A density of 11.66 g/cm³, within 0.01 g/cm³, is targeted for CoPtO2 (R-3m) by varying the pressure. All runs were made in VASP with rev-vdW-DF2+U. Runs can only be performed at the following settings: 0, 1.5, 3 and 4.5 GPa.

A first calculation was made at 1.5 GPa, giving 11.59 g/cm³. The value so far is too low. Since pressure raises the density, the next run uses 4.5 GPa, which gives 11.73 g/cm³. The linear estimate based on the last two points is about 3.0 GPa. Since 3 GPa is the nearest setting that can be used, it was run next and yields 11.66 g/cm³. This falls within the tolerance, so the search is complete after three runs.